Here is the search for a formation energy of 0.34 eV/atom, within 0.08 eV/atom, among 16 crystals of space group Imm2. The formation energy was calculated for one candidate at a time, with PBEsol in GPAW 26.7.0.

The table below lists each candidate together with its mean atomic mass, known beforehand.

| candidate | mean atomic mass (u) |
|---|---|
| Al5As3P2 | 42.16 |
| ZnSiO3 | 28.29 |
| CsRbSnI5F | 110.07 |
| Si2Ge2SnC | 55.36 |
| Si5Ge | 35.51 |
| CdHg2TeSe2 | 133.19 |
| Ge2SnSeS2 | 67.84 |
| MgZn2CdGe2O8 | 38.62 |
| NbSbCS | 64.68 |
| In2MoB2 | 69.44 |
| GeSn4C | 93.25 |
| GeSn2Pb3 | 155.27 |
| Sc3AlInN5 | 34.67 |
| Si2N2O | 20.04 |
| BaAl2Ga2 | 66.15 |
| Zn2SnSeS2 | 65.43 |

I chose candidates with one trend in mind: in earlier results for crystals of space group Imm2, those with a higher mean atomic mass tend to have a higher formation energy.

The first candidate was Zn2SnSeS2, with a formation energy of −0.44 eV/atom. Being below the target, this pointed towards a higher mean atomic mass, so I took GeSn4C next, with a mean atomic mass of 93.25 u, and got 0.51 eV/atom. Being above the target, this pointed towards a lower mean atomic mass, so I took In2MoB2 next, with a mean atomic mass of 69.44 u, and got 0.39 eV/atom. So this is the crystal in question, and the search ended after three runs.